### NbSnTe2Se2 (P2/m): search over biaxial strain in the (001) plane for a target density

Aim of this series: the biaxial strain in the (001) plane giving NbSnTe2Se2 (P2/m) a density of 6.97 g/cm³ within 0.02 g/cm³, found from runs with PBE+D3(BJ) in VASP. We could run the calculations at -4.5, -3, -1.5 and 0 %, and at no other settings.

Started at -1.5 %. Result: 6.69 g/cm³.

Since the value was too low and stretching a crystal usually lowers its density, the setting was moved to -4.5 %. That run gave 6.97 g/cm³. The search ended here, since the result was inside the tolerance. Total: two runs.